# The hunt through crystals that contain scandium for a given density

The search covers 12 crystals that contain scandium, looking for one with a density of 4.8 g/cm³, within 0.1 g/cm³. Each candidate is calculated separately with PET-OMat-S in UPET 0.3.1. The following table lists the known mean atomic mass of each candidate.

| candidate | structure | mean atomic mass (u) |
|---|---|---|
| YSc2N3 | I4/mmm | 36.81 |
| Sc4AlN5 | R-3m | 27.68 |
| Sc2BeP2Te | P-6m2 | 48.08 |
| ScInN2 | Pmc2_1 | 46.95 |
| ScTiSb2O6 | Pmm2 | 43.23 |
| KScHf2O6 | Amm2 | 53.70 |
| Sc2BN3 | P-3m1 | 23.79 |
| YSc4N5 | I4/mmm | 33.88 |
| BaSc2SnO6 | P4/mmm | 44.19 |
| Sc2InBN4 | Cmmm | 33.95 |
| ScTaPb2O6 | P4/mmm | 73.63 |
| ScZn2 | I4_1/amd | 58.57 |

Earlier results for crystals that contain scandium show that those with a higher mean atomic mass mostly have a higher density. This guides the choice of the next candidate.

1. Calculated first, BaSc2SnO6 yields a density of 5.2 g/cm³.
2. That is too high, so the next candidate should have a lower mean atomic mass: ScTiSb2O6, at 43.23 u. It gives 5.1 g/cm³.
3. The result is too high. Aiming lower, we pick a candidate with a lower mean atomic mass, namely YSc2N3 with 36.81 u, and obtain 4.8 g/cm³.

That matches the target of 4.8 g/cm³ within the tolerance, so the search ends with this crystal.